Setting the strain along [0001] under uniaxial stress to reach a wanted band gap for C (P6_3/mmc)

We want the strain along [0001] under uniaxial stress that brings the band gap of C (P6_3/mmc) to 5.89 eV, with a tolerance of 0.01 eV. To find it, we run calculations with G0W0@PBEsol in VASP 6.6.1 at several settings. Keep in mind that the geometries come from an earlier relaxation with PBEsol. The available settings are limited to -0.8, 0, +0.8 and +1.6 %.

Run one is at 0 % and yields 5.78 eV. We are below the target and need a second point to find the direction. At -0.8 %, the result is 5.72 eV. The last two runs define a straight line that meets the target at around +1.47 %. At +1.6 %, the closest setting, we get 5.90 eV. This meets the target of 5.89 eV within the tolerance, which took three runs in all.

The table below lists every run described above, in the order in which it was made.

| strain (%) | band gap (eV) |
|---|---|
| 0 | 5.78 |
| -0.8 | 5.72 |
| 1.6 | 5.90 |